Selecting the pressure for a given mean nearest-neighbour distance in Mg10GeBi (C2)

The question considered here is which pressure brings the mean nearest-neighbour distance of Mg10GeBi (C2) to 3.0003 Å, to within 0.0050 Å. It is answered by calculations in VASP 6.6.1 with PBE. Runs were possible at 0, 1.5, 3 and 4.5 GPa only, and the discussion below is confined to these settings.

A first run is made at 3 GPa, yielding 3.0249 Å. At 4.5 GPa, the calculation gives 2.9983 Å. This setting was selected because the preceding value was too high and because pressure usually brings the atoms closer together.

This lies within the tolerance, and the search therefore ends after two runs. An interpolation between the runs places the exact value of 3.0003 Å at approximately 4.39 GPa.